The pressure at which the minimum direct gap of Ba2LaSbO6 (C2/m) attains 4.318 eV, to within 0.030 eV, is to be determined. For this purpose, calculations are carried out with PBEsol using Quantum ESPRESSO. The settings open to calculation are restricted to 0, 3, 6 and 12 GPa.

The starting point is 0 GPa, for which 4.019 eV is found. A value that is too low was obtained in the first run, which used the end point of the range of settings. The remaining settings all lie on one side of it, and 6 GPa is taken next. It gives 4.325 eV. With this result the target of 4.318 eV is reached within the tolerance, and the search is ended.